**Biaxial strain in the (001) plane needed for a given minimum direct gap in Na3ClO (Pm-3m)**

The question here is at which biaxial strain in the (001) plane the minimum direct gap of Na3ClO (Pm-3m) reaches 3.78 eV, within 0.01 eV. It is answered with HSE06 calculations in the unnamed code. Atomic positions and cells were taken from a prior relaxation with LDA. Calculations for this entry are available only at -2, -1, 0, +1 and +2 %.

At +2 %, the starting point, the calculation yields 3.63 eV. The opening run sat at the end of the available range and fell short of the target. Only one direction is left to try, so +1 % follows, with a result of 3.70 eV.

Taking a straight line through the previous two runs, the target falls at about -0.1 %, and the closest setting that can be used, 0 %, produces 3.78 eV. This result lies within the tolerance, and the search ends.